Calculations with PBE in VASP 6.6.1 were run on one candidate at a time to find which of 11 crystals that contain hafnium had an effective electron mass of 0.51 mₑ, within 0.02 mₑ. Values of band gap for each candidate, taken from earlier calculations, were as follows.

```
candidate      structure  band gap (eV)
BaSrZrHfO6          P2/m            3.4
HfSiGe4N8           C2/m            0.9
ZrHf3O8            I-42m            4.4
Y4ZrHfO10           Amm2            4.3
HfSi3O8               P2            4.7
Hf2TiSnPb4O12       Imm2            2.4
ZrHfSn2Pb4O12       Amm2            2.2
Zr2HfTiO8            I-4            3.3
Zr2HfSnO8          P-4m2            2.4
Hf2GeN4            I-42d            1.7
Hf3SiGe2O12           P2            4.3
```

Earlier results for crystals that contain hafnium showed that those with a larger band gap mostly had a larger effective electron mass. This guided the choice of candidates.

1. Starting with ZrHf3O8, the result was 0.88 mₑ.
2. The value was too high. The search moved to a smaller band gap with BaSrZrHfO6 (3.4 eV), which gave 0.52 mₑ.

This crystal met the tolerance, and the search ended with it. In total, two runs were made.